The task is to identify, among 10 crystals that contain magnesium, one with a formation energy of -1.3830 eV/atom within 0.0900 eV/atom. Calculations with MACE-MPA-0+D3(BJ) in MACE 0.3.16 are carried out for one candidate at a time.

The search can draw on the mean atomic mass, which is known for each candidate and listed below.

```
candidate	structure	mean atomic mass (u)
MgZnBr4	P2/m	68.22
MgZrAl2O6	R32	26.55
MgZnCdO3	Cm	41.68
Mg2TeSe	P3m1	63.80
Mg2Cd4Te3Se3	P3m1	93.16
MgSe	rock salt	51.64
Mg3Zn2Se5	I4/mmm	59.85
Mg2Zn3CdO6	Cm	37.76
MgZrAl2O6	P4/mmm	26.55
MgHgPb2As4	I-4	117.37
```

Earlier results for crystals that contain magnesium show that those with a higher mean atomic mass mostly have a higher formation energy, and this guides the choice of candidates. The search started from MgZnCdO3, for which the calculated formation energy is -1.8453 eV/atom. As the value is too low, the search moved to a higher mean atomic mass, taking MgSe (51.64 u). The outcome was -1.3311 eV/atom. The result matches the target of -1.3830 eV/atom, so this is the crystal that was looked for.